Calculations with SCAN in VASP 6.6.1 serve to find the biaxial strain in the (001) plane that brings the net spin moment per atom of Mn3In2Re3C2 (P-4m2) to 0.89 μB, to within 0.01 μB. The crystal structures had been relaxed beforehand with PBEsol. Calculations are available only at -4.5, -3, -1.5 and 0 %, so the answer must be chosen from these settings.

The first run, at -3 %, gives 0.86 μB. The value is too low so far, and the direction of change is not yet known, so 0 % is tried next. The result is 0.94 μB. A linear estimate from the last two results puts the target at about -1.9 %, so the run is made at -1.5 %, the closest setting available, and gives 0.89 μB. This agrees with the target of 0.89 μB within the tolerance, so the search ends after three runs.